### The electron affinity as a selection criterion for films that contain lithium

Target: an electron affinity of 0.737 eV, within 0.100 eV, among 16 films that contain lithium. Method: HSE06@PBE in GPAW, one candidate per run. Lattice and atomic positions were taken from an earlier relaxation carried out with PBEsol.

Earlier calculations give the band gap for every candidate, as the following table shows.

```
candidate         crystal structure                   film  band gap (eV)
RbLiF2(001)                    C2/c                  7.7 Å            7.1
LiZnN(110)             half-Heusler                  8.6 Å            1.7
LiInO2(001)                I4_1/amd                  7.0 Å            2.3
Li5BrCl4(010)                  Immm                 10.3 Å            6.0
RbLiS(100)                   P4/nmm                  8.7 Å            3.1
Li2TaNbO6(11-20)                R-3                  7.7 Å            4.7
LiInS2(11-20)                     –  8 Å, S at the surface            3.5
Li2HfF6(10-10)                P-31m                 17.2 Å            9.7
Li4TaAlO6(010)                 Amm2                 10.3 Å            5.2
LiAsSe2(110)                   C2/m                 10.8 Å            0.9
Li2GeO3(110)                 Cmc2_1                  4.8 Å            5.1
NaLiAl2O4(010)                 C2/m                  7.1 Å            4.8
LiAlO2(11-20)                  R-3m                 14.0 Å            5.2
Na2LiN3O6(010)                 Imm2                 10.3 Å            4.3
Li2CdSiO4(100)                 C2/m                  4.8 Å            3.6
LiGaO2(001)                P4_12_12                  8.0 Å            4.4
```

The choice of candidates is guided by a trend seen in earlier results for films that contain lithium: where the band gap is larger, the electron affinity is mostly smaller.

Starting with NaLiAl2O4(010), the calculated electron affinity is 1.839 eV. The value is too high, so the search turns to a larger band gap: RbLiF2(001), at 7.1 eV, gives 0.763 eV. This value satisfies the tolerance, and the search among the crystals stops with this one.